The task is to pick, from 12 crystals that contain palladium, one with a density of 14.33 g/cm³, allowing 0.20 g/cm³ either way. The density of each candidate is calculated with r2SCAN in VASP, one at a time.

For each candidate we already know the mean atomic mass, as the following table shows.

```json
[
  {"candidate": "YbPd (CsCl type)", "mean atomic mass (u)": 140},
  {"candidate": "HfPdCl3 (cubic perovskite)", "mean atomic mass (u)": 78},
  {"candidate": "PdSb (NiAs type)", "mean atomic mass (u)": 114},
  {"candidate": "Cd3Pd (Cu3Au type)", "mean atomic mass (u)": 111},
  {"candidate": "Pd3Os (Cu3Au type)", "mean atomic mass (u)": 127},
  {"candidate": "CoPd (R-3m)", "mean atomic mass (u)": 83},
  {"candidate": "PdMo (WC type)", "mean atomic mass (u)": 101},
  {"candidate": "InPd (CsCl type)", "mean atomic mass (u)": 111},
  {"candidate": "LaPd3P (I-43m)", "mean atomic mass (u)": 98},
  {"candidate": "InPd (rock salt)", "mean atomic mass (u)": 111},
  {"candidate": "AuPd2 (Cm)", "mean atomic mass (u)": 137},
  {"candidate": "TiPd (P4/mmm)", "mean atomic mass (u)": 77}
]
```

To choose among the candidates, we relied on a trend seen in earlier results for crystals that contain palladium: a higher mean atomic mass mostly goes with a higher density.

1. The first candidate is PdMo, and its density comes out as 11.15 g/cm³.
2. We need to bring the value up, so the next crystal should have a higher mean atomic mass. We pick Pd3Os (127 u) and get 14.37 g/cm³.

This crystal is therefore the one we set out to find, with 14.33 g/cm³ as the target, and no further candidates needed checking.